**Volume per atom of MnFe4Ni3Pt2 (Pm) as a function of strain along [010] under uniaxial stress**

At which strain along [010] under uniaxial stress does the volume per atom of MnFe4Ni3Pt2 (Pm) reach 12.69 Å³, within 0.01 Å³? We answer this with MACE-MPA-0 calculations in MACE. Runs are only possible at the settings -1, -0.5, 0, +0.5 and +1 %.

The first run, at 0 %, gives 12.76 Å³.
The value so far is too high. Since stretching a crystal usually gives it more volume, the next setting is -1 %, which gives 12.69 Å³.
That is close enough to the target of 12.69 Å³, and no further runs are needed.